For SiO2 (rutile), the biaxial strain in the (110) plane yielding a density of 3.932 g/cm³ to within 0.020 g/cm³ is sought. PBEsol calculations with VASP are used for this purpose. Runs could be performed at 0, +1.5, +3 and +4.5 % only.

At 0 %, a value of 4.228 g/cm³ is obtained. Because stretching a crystal usually lowers its density and the current value was too high, +3 % was chosen for the next run, giving 4.019 g/cm³.

A straight line through the last two runs reaches the target at about +4.2 %. The nearest available setting, +4.5 %, gives 3.920 g/cm³. With this value, the target of 3.932 g/cm³ is reached within the tolerance after three runs, and the search was stopped.